Which of 12 crystals of space group I-4 has a minimum direct gap of 0.775 eV, within 0.100 eV? We calculate the minimum direct gap with r2SCAN+rVV10 in the unnamed code, one candidate at a time. The following table collects the volume per atom of the candidates, as earlier calculations give it.

\begin{tabular}{lr}
\hline
candidate & volume per atom (Å³) \\
\hline
Cd4HgTe5 & 34.63 \\
ZnSnPbSe4 & 30.65 \\
Sc2TaBiO8 & 11.24 \\
SiSnPb2P4 & 24.42 \\
Sc2TaVO8 & 10.59 \\
Zr2SiGeO8 & 10.11 \\
GaAg2BS4 & 18.53 \\
Sc2TaNbO8 & 10.79 \\
BeCdSn2P4 & 22.31 \\
ZnSiPbSe4 & 28.40 \\
Zr2GeSnO8 & 10.92 \\
Zn2SiSnP4 & 20.51 \\
\hline
\end{tabular}

Earlier results for crystals of space group I-4 show that those with a larger volume per atom mostly have a smaller minimum direct gap, and this guides the choice of the next candidate.

A first calculation for Zr2SiGeO8 yields 4.871 eV. A larger volume per atom should bring the value down, so we try Cd4HgTe5 (34.63 Å³) and find 0.834 eV. So the search ends here, with the crystal it looks for.